For SrTiO3 (Amm2), the biaxial strain in the (010) plane is sought that gives an in-plane stress of -3.492 GPa, with a tolerance of 0.600 GPa. All runs use MACE-MPA-0 in MACE 0.3.16. Calculations can be carried out at the following settings only: -2, -1, +1 and +2 %.

First setting: +2 %. Result: 5.548 GPa. The current result is too high. It is known that more stretching needs more tensile stress, so the search moves to +1 %, where the value is 2.970 GPa.

The change was in the right sense but too small. A run further along, at -1 %, yields -3.358 GPa. This is within the tolerance, and the search ends.